PBEsol calculations in the unnamed code are run on 10 crystals of two elements, one at a time, until one shows a mean nearest-neighbour distance of 2.86 Å within 0.04 Å.

Known values of mean atomic mass for all candidates:

```
candidate  structure  mean atomic mass (u)
MnPd2           Pnma                    89
Cu2Ag         P4/nmm                    78
Na3Bi       P6_3/mmc                    69
TiC2          P6/mmm                    24
NbMo          P4/mmm                    94
MgTe       rock salt                    76
Si7Ge             Pm                    34
MgB2          P6/mmm                    15
ZrB        rock salt                    51
AuPb       NiAs type                   202
```

Among crystals of two elements, a higher mean atomic mass has mostly gone with a larger mean nearest-neighbour distance in earlier results, and the search uses this.

We begin with Si7Ge. Its mean nearest-neighbour distance comes out as 2.35 Å.

The result lies below the target. A crystal with a higher mean atomic mass comes next, NbMo (94 u), and gives 2.75 Å.

The last result is below the target, so AuPb follows, whose mean atomic mass of 202 u is higher. It yields 2.88 Å.

This crystal is the one that was looked for, so the search ends after three runs.